### Adjusting share of Al replaced by Hg to reach a set lattice parameter a for AlCu (C2/m)

The lattice parameter a of AlCu (C2/m) is to be brought to 12.064 Å (tolerance 0.020 Å) by varying the share of Al replaced by Hg. Each run uses PET-OMat-S in UPET 0.3.1. Only the following settings are open for runs: 0, 5, 10 and 20 %.

At 10 % the first run gives 12.204 Å. With the value too high and only one run so far, the next run is at 20 %. It gives 12.417 Å. The last two runs, joined by a straight line, put the target near 3.4 %. At 5 %, the nearest setting, the result is 12.133 Å. Straight-line estimate: 1.4 %. Next run at the nearest available setting, 0 %. Result 12.058 Å. That meets the target 12.064 Å within tolerance. Search stopped after four runs.

Below is a list of each run from first to last.

```
share replaced (%),a (Å)
10,12.204
20,12.417
5,12.133
0,12.058
```